## Picking out one of the crystals of space group Imm2 by its effective hole mass

Using the unnamed code with r2SCAN, I went through 9 crystals of space group Imm2 one at a time to find one with an effective hole mass of 0.202 mₑ, within 0.020 mₑ. All structures come from an earlier relaxation with PBE.

We already have the band gap for all candidates from earlier calculations:

```
candidate	band gap (eV)
Zn3CdHgSe5	0.8
Cd2HgTe2Se	0.4
Ga3As2P	1.1
Al3As2P	1.8
ZnCd4Te5	1.1
Al2Ga3SbAs4	0.8
Hf3Si3N8	1.7
Zr3Sn3N8	1.3
CdHgPb3Se5	1.0
```

Past results on crystals of space group Imm2 point one way. A larger band gap usually comes with a larger effective hole mass, and that helps decide what to try. Starting with Zr3Sn3N8, the calculated effective hole mass is 0.744 mₑ. The result is above the target, so the next candidate should have a smaller band gap. Zn3CdHgSe5 has 0.8 eV and comes out at 0.206 mₑ. That is the one. Finished after two runs.